Here the search runs over 12 crystals of space group R-3m: the aim is a minimum direct gap of 1.51 eV, within 0.10 eV, and each candidate is calculated on its own with LDA in GPAW 26.7.0. Here are the candidates alongside their formation energy, as found in earlier calculations.

| candidate | formation energy (eV/atom) |
|---|---|
| ZnSnN2 | 0.00 |
| NaGaF4 | -2.78 |
| Ca2AsBr | -1.72 |
| Na2ICl | -1.73 |
| KInO2 | -1.57 |
| CaCN2 | -1.07 |
| NiO2 | -0.97 |
| RbLuS2 | -1.98 |
| RbLuSe2 | -1.72 |
| KLaTe2 | -1.46 |
| SrCdO2 | -2.16 |
| Ca2AsI | -1.61 |

Previous results for crystals of space group R-3m suggest a useful rule: where the formation energy is higher, the minimum direct gap is mostly smaller. The search makes use of this.

First up is KInO2: its minimum direct gap comes out at 0.77 eV.

Too low, so we turn to a lower formation energy, choosing SrCdO2 (-2.16 eV/atom), which gives 2.33 eV.

A straight line through the last two results puts the target at a formation energy of about -1.85 eV/atom. The nearest of the remaining candidates is Na2ICl, at -1.73 eV/atom, and it gives 2.98 eV.

Here the rule of thumb fails: the value for Na2ICl moves away from the target, so the formation energy cannot be all that matters. The search carries on. To bring the value down, the next choice has a higher formation energy: Ca2AsI, at -1.61 eV/atom, giving 1.56 eV.

This crystal is the one the search set out to find.